The task is to find the biaxial strain in the (001) plane at which AuSn4 (Ccce) has a mean nearest-neighbour distance of 2.9000 Å, to within 0.0010 Å. Calculations with r2SCAN, run in VASP, are used for this. Runs can be carried out at -1, 0, +1 and +2 %, and at no other setting.

We begin at 0 %, which yields 2.8922 Å.

So far the value is too low. It is known that stretching a crystal usually moves its atoms apart. The search therefore moves to +1 %, with the result 2.9007 Å.

This agrees with the target of 2.9000 Å to within the tolerance, which ends the search after two runs.

Linear interpolation between the runs places the exact value 2.9000 Å at roughly +0.92 %.